The question here is at which share of Sn replaced by Pb the volume per atom of SiGe2Sn (Cm) reaches 24.226 Å³, within 0.040 Å³. We'll answer it with LDA calculations in CP2K 2026.2. The runs are limited to 0, 33.3, 66.7 and 100 %, with nothing in between.

We start at 0 % and get 23.679 Å³. Here the first run already used the outermost setting and landed too low. With only one side left to try, we take 33.3 %, and the result is 23.942 Å³. A linear estimate based on the last two runs says about 69 %. The nearest setting we have is 66.7 %, giving 24.230 Å³. This is close enough to 24.226 Å³, within the tolerance, so the search is done after three runs.